We have 11 crystals of four elements, and we want the one whose bulk modulus comes to 37 GPa, give or take 9 GPa. Each candidate gets its own PET-OMAD-S calculation in UPET.

Here is the formation energy for each candidate, known from earlier calculations:

| candidate | formation energy (eV/atom) |
|---|---|
| Ag6SbPS6 (R3) | -0.1106 |
| NbW2Mo2Si10 (Fmmm) | -0.5302 |
| Ca4InAuN2 (Amm2) | -0.7927 |
| Na4AlAgSn2 (C2/m) | -0.1291 |
| ZrTiNbN3 (P3m1) | -1.6864 |
| Mg2Zn2TeS3 (P3m1) | -0.8965 |
| Al3GaInAs5 (Imm2) | -0.3501 |
| Al3In3As2P4 (Cm) | -0.3417 |
| MgCdHgS3 (P3m1) | -0.7433 |
| Na2LiCuSe2 (P-6m2) | -0.8402 |
| HfTi2Mo3N6 (P3m1) | -1.1077 |

Earlier results for crystals of four elements show that those with a higher formation energy mostly have a lower bulk modulus, and we use this to guide the choice. The first candidate is ZrTiNbN3, which gives 265 GPa. Too high. NbW2Mo2Si10, whose formation energy is -0.5302 eV/atom, is higher in formation energy and gives 198 GPa. The result exceeds the target, so a higher formation energy is needed. Ag6SbPS6 has -0.1106 eV/atom and gives 31 GPa. This is the one, so we stop the search here.